### Biaxial strain in the (010) plane as a control on the mean nearest-neighbour distance of TiVSiGe (Pm)

For TiVSiGe (Pm), the question is which biaxial strain in the (010) plane yields a mean nearest-neighbour distance of 2.4856 Å within 0.0005 Å. Calculations with LDA, carried out in CP2K, provide the answer. It should be kept in mind that the calculations were restricted to -1.6, -0.8, 0, +0.8 and +1.6 %.

We begin at +0.8 %, where the calculation yields 2.4837 Å. Being below the target, this result calls for a second run to fix the direction. At 0 %, the value is 2.4857 Å.

That result is close enough to the target, so no further runs are needed. In total the search took two runs. Between the calculated points, exactly 2.4856 Å corresponds to roughly +0.040 %.